# The volume per atom of crystals of space group I4/mcm and a search for a set value

Among 15 crystals of space group I4/mcm, we look for one with a volume per atom of 10.30 Å³, to within 1.00 Å³. Candidates are calculated one after another with SevenNet-0 in SevenNet 0.13.0. The table below lists the mean atomic mass of every candidate, known beforehand.

```
candidate,mean atomic mass (u)
KBa4Bi3O,137
Pt3Ge,164
Cs3ZnBr5,96
Zr2Fe,79
RuPbO3,71
CaB2C2,17
MgSnO3,38
CaSnO3,41
LuAlO3,50
LaGaO3,51
AgAu2,167
CuIr2,149
PdSi2,54
Hf2Co,139
Zr2Ni,80
```

The choice of candidate rests on a trend from earlier results for crystals of space group I4/mcm. Those with a higher mean atomic mass mostly show a larger volume per atom. We start with Hf2Co and obtain 17.87 Å³. This is too high, so the next candidate has a lower mean atomic mass: Cs3ZnBr5, at 96 u. It gives 41.82 Å³. The rule of thumb fails for Cs3ZnBr5, whose result moved away from the target. The mean atomic mass is therefore not the only thing that counts. To bring the result down, CaB2C2 was tried, having a lower mean atomic mass of 17 u. It gives 10.70 Å³. That meets the tolerance. The search ends here after three runs.